### Matching a wanted density within crystals that contain silicon

Among 10 crystals that contain silicon, we look for one with a density of 1.2 g/cm³, within 0.1 g/cm³. Each candidate is calculated in turn with vdW-DF2 in VASP. Below, the mean atomic mass is listed for each candidate. These values are already known.

| candidate | mean atomic mass (u) |
|---|---|
| TiSiC2 (P-4m2) | 25.0 |
| SiC2N4 (Pn-3m) | 15.4 |
| Mg2Si (antifluorite) | 25.6 |
| Si7SnC8 (F-43m) | 25.7 |
| ZrSiC2 (P-4m2) | 35.8 |
| Be2Si (antifluorite) | 15.4 |
| Si7GeC8 (F-43m) | 22.8 |
| Si7PbC8 (F-43m) | 31.2 |
| BaSiF6 (R-3m) | 34.9 |
| HfSiC2 (P-4m2) | 57.6 |

For crystals that contain silicon, previous calculations show a trend: the mean atomic mass and the density mostly rise together. A higher mean atomic mass therefore suggests a higher density.

First comes ZrSiC2, whose density is 4.2 g/cm³. Too high. The next candidate should have a lower mean atomic mass, so we take SiC2N4 (15.4 u). Its result is 1.2 g/cm³. With a value this close to the target of 1.2 g/cm³, this crystal is the answer, found after two runs.